We want to find the biaxial strain in the (0001) plane at which MnTe (NiAs type) has an in-plane stress of −1.0 GPa, give or take 0.2 GPa. To find it, we run LDA calculations in CP2K 2026.2. The available settings are limited to -2, -1, +1 and +2 %.

We start at +1 % and get 0.9 GPa. Our current value is too high, and more stretching needs more tensile stress. The search therefore moves to −2 %, which gives −1.9 GPa. The last two runs, joined by a straight line, put the target at roughly −1.0 %. At −1 %, the closest setting to that, the result is −0.9 GPa. This is close enough to the target, and no further runs are needed.